# Setting the maximum zone-centre phonon frequency without LO shift of MgI2 (CdI2 type) by varying the biaxial strain in the (0001) plane

We seek the biaxial strain in the (0001) plane at which MgI2 (CdI2 type) has a maximum zone-centre phonon frequency without LO shift of 270.73 cm⁻¹. A deviation of 0.60 cm⁻¹ is accepted. The maximum zone-centre phonon frequency without LO shift is calculated with optB88-vdW, using SIESTA. Calculations are available only at the following settings: -1.6, -0.8, 0, +0.8 and +1.6 %.

We begin at -0.8 %. The result is 267.70 cm⁻¹.

This is too low. One run does not show which way to go. A second run is therefore made at -1.6 %. It gives 270.57 cm⁻¹.

The target of 270.73 cm⁻¹ is thus met. The search required two runs.